**Finding the biaxial strain in the (001) plane at which SrTe (rock salt) has the desired volume per atom**

Calculations with SCAN, run in VASP, are used to find the biaxial strain in the (001) plane that gives SrTe (rock salt) a volume per atom of 39.655 Å³ within 0.100 Å³. The available settings are limited to -1.5, 0, +1.5 and +3 %, and no runs can be made at other values.

Starting at 0 %, the result is 37.639 Å³. As stretching a crystal usually gives it more volume, and the present result is too low, the setting +1.5 % lies on the appropriate side. Its run gives 38.625 Å³.

From a straight line through the last two points, about +3.1 % is expected to meet the target. The nearest setting is +3 %, and it gives 39.622 Å³. This agrees with the target of 39.655 Å³ within the tolerance. The search stops.